Screening crystals that contain nitrogen for a target effective electron mass

Among 9 crystals that contain nitrogen, I'm looking for one whose effective electron mass comes to 0.458 mₑ, within 0.010 mₑ. Method: MS2 in GPAW 26.7.0, one candidate per run. These runs start from structures that PBEsol had already relaxed.

Here is the minimum direct gap for each candidate, taken from earlier calculations.

| candidate | minimum direct gap (eV) |
|---|---|
| AlGa4InN6 (Cm) | 1.7 |
| ScAlGaN3 (P3m1) | 2.4 |
| GaAlN2 (P-4m2) | 3.1 |
| AlIn3N4 (P-43m) | 0.6 |
| Ga3AlN4 (P-43m) | 2.5 |
| Al2GaN3 (I-4m2) | 3.5 |
| Si2N2O (Cmc2_1) | 5.4 |
| YScAlN3 (P3m1) | 1.8 |
| ScInN2 (R3m) | 1.4 |

Guide for the choice: in earlier results for crystals that contain nitrogen, those with a larger minimum direct gap mostly also have a larger effective electron mass.

I started with Al2GaN3, which gives an effective electron mass of 0.246 mₑ.

The result is below the target, so the next candidate should have a larger minimum direct gap. Si2N2O has 5.4 eV and comes out at 0.452 mₑ.

This crystal fits the target of 0.458 mₑ. The search ends here.